### Finding the biaxial strain in the (001) plane that gives ZrPtSi (Pnma) a desired volume per atom

At which biaxial strain in the (001) plane does the volume per atom of ZrPtSi (Pnma) come to 16.143 Å³, within 0.030 Å³? We settle this by calculations with PBEsol in VASP 6.6.1. Calculations are available only at the following settings: 0, +0.75, +1.5 and +2.25 %.

A first calculation at 0 % yields 16.070 Å³. With the result too low, we can rely on a simple physical fact: stretching a crystal usually gives it more volume. The setting that this suggests next is +1.5 %, and it gives 16.389 Å³. With the target enclosed by the results at 0 % and +1.5 %, we choose +0.75 % between them and obtain 16.228 Å³. No available setting reaches the target of 16.143 Å³ within the tolerance. The neighbouring settings 0 % and +0.75 % give results on either side of the target, but both fall outside it. The closest is 0 %, with 16.070 Å³. A straight line between the two results would reach the target at about +0.35 %.